Finding the strain along [100] under uniaxial stress that gives HfCd2Cu4SnS8 (Amm2) a chosen volume per atom

For HfCd2Cu4SnS8 (Amm2), what strain along [100] under uniaxial stress gives a volume per atom of 21.425 Å³ within 0.010 Å³? Calculations with HSE06, done in VASP, will tell us. Runs were not possible at arbitrary settings. We could use -1.6, -0.8, 0, +0.8 and +1.6 % and no others.

At 0 %, the starting point, the calculation yields 21.480 Å³.

The result so far is too high. Since stretching a crystal usually gives it more volume, the next setting should lie on the side that corrects this, so we ran −0.8 %, which gave 21.426 Å³. This meets the target within the tolerance, and the search stops here. All together, two runs were made.